Finding the biaxial strain in the (111) plane that gives AlFe3 (Fm-3m) a chosen strain normal to the plane

Let me now determine at which biaxial strain in the (111) plane the strain normal to the plane of AlFe3 (Fm-3m) equals 0.8 % to within 0.1 %. I calculate it with PBEsol, running the unnamed code. For this question I work with the settings -2, -1, +1 and +2 % only, because those are the ones at which a run can be done.

To start, I take +2 % and get −0.8 %.

The current result is too low. I use the fact that a crystal that is stretched in a plane usually gets thinner across it, so +1 % is the natural next step. It gives −0.4 %.

If the value changed linearly, the target would be reached at about −2.0 %. The closest available setting is −2 %. It gives 0.8 %.

This is close enough to the target of 0.8 %, and the search ends after three runs.